Which of 10 crystals that contain nickel has a longitudinal speed of sound of 5.3 km/s, within 0.1 km/s? Candidates are calculated one after another with PBEsol in the unnamed plane-wave code. The mean atomic mass of each candidate is already known:

| candidate | structure | mean atomic mass (u) |
|---|---|---|
| VCrNi8 | P4/m | 57.2 |
| NiRuSi2 | Pmn2_1 | 54.0 |
| Al4NiPt2Ru | Pmmm | 82.2 |
| Ni8W | I4/mmm | 72.6 |
| HfNiGe | half-Heusler | 103.3 |
| Ni2SnBi | P-6m2 | 111.3 |
| NiCuAg2Sn4 | C2/m | 101.6 |
| MnAlNiAu | Pmmm | 84.4 |
| In2Ni3Sn | P6/mmm | 87.4 |
| Mg2Ni3B | R-3m | 39.2 |

For crystals that contain nickel, earlier results show that the longitudinal speed of sound is mostly lower where the mean atomic mass is higher. This rule guides which candidate comes next.

1. The search opens with NiRuSi2, whose longitudinal speed of sound comes out as 7.2 km/s.
2. Since the result exceeds the target, NiCuAg2Sn4 follows, its mean atomic mass being higher at 101.6 u. The result is 4.0 km/s.
3. On a straight line through the previous two results, the target falls at a mean atomic mass of about 82.3 u. Next is Al4NiPt2Ru (82.2 u), giving 5.3 km/s.

This crystal matches the target of 5.3 km/s and is the one that was looked for. The search ends after three runs.